**Locating the biaxial strain in the (001) plane at which CaF2 (fluorite) reaches a target maximum zone-centre phonon frequency without LO shift**

Search over biaxial strain in the (001) plane for CaF2 (fluorite). Goal: maximum zone-centre phonon frequency without LO shift 328 cm⁻¹ ± 1 cm⁻¹. Each run uses PBEsol in VASP. Runs are available only at 0, +1.5, +3 and +4.5 %.

The first run, at 0 %, gives 320 cm⁻¹. The first run used the setting at one end of the range, and its value came out too low. That leaves only the settings on one side, so +3 % is tried next. It gives 328 cm⁻¹. This is within tolerance. The search ends.